The search covers 14 crystals of space group Pmn2_1. The goal is a volume per atom of 16.75 Å³, within 0.90 Å³. One by one, candidates get a PET-MAD-S 1.6 calculation in UPET. We already know the mean atomic mass of all candidates. Here it is.

```json
[
  {"candidate": "ZrTiSi2", "mean atomic mass (u)": 49},
  {"candidate": "Al2SbAs", "mean atomic mass (u)": 63},
  {"candidate": "HfIrSi2", "mean atomic mass (u)": 107},
  {"candidate": "NbMoS4", "mean atomic mass (u)": 53},
  {"candidate": "CdPbTe2", "mean atomic mass (u)": 144},
  {"candidate": "GeSn2C", "mean atomic mass (u)": 81},
  {"candidate": "Nb4CN3", "mean atomic mass (u)": 53},
  {"candidate": "MgCd2S3", "mean atomic mass (u)": 58},
  {"candidate": "VCo2MoSi2", "mean atomic mass (u)": 53},
  {"candidate": "Al2AsN", "mean atomic mass (u)": 36},
  {"candidate": "NiPdSi2", "mean atomic mass (u)": 55},
  {"candidate": "Li3BiO4", "mean atomic mass (u)": 37},
  {"candidate": "Sr4PdPb", "mean atomic mass (u)": 111},
  {"candidate": "Li3VO4", "mean atomic mass (u)": 17}
]
```

Earlier results give a useful hint, at least for crystals of space group Pmn2_1. The mean atomic masses and volumes per atom mostly move together. So a candidate with a higher mean atomic mass likely has a larger volume per atom.

For Al2SbAs, the first candidate, the volume per atom is 26.07 Å³.

The result is above the target. We turn to a crystal with a lower mean atomic mass: Li3VO4, at 17 u. Its result is 10.49 Å³.

Draw a straight line through the last two points. It reaches the target at a mean atomic mass of roughly 35 u. Al2AsN, at 36 u, is the closest match left. It gives 15.42 Å³.

A straight line through the last two results puts the target at a mean atomic mass of about 41 u. Of the crystals left, Li3BiO4 comes closest, at 37 u. It gives 11.91 Å³.

Li3BiO4 breaks the rule of thumb. Its result is further from the target. Other things besides the mean atomic mass matter. The search continues. To bring the value up, we need a higher mean atomic mass. MgCd2S3 has 58 u and gives 24.42 Å³.

A linear estimate puts the ideal mean atomic mass at about 45 u. Among those left, ZrTiSi2 is nearest with 49 u. It gives 16.27 Å³.

The result is within the tolerance of the target value. This crystal is the answer.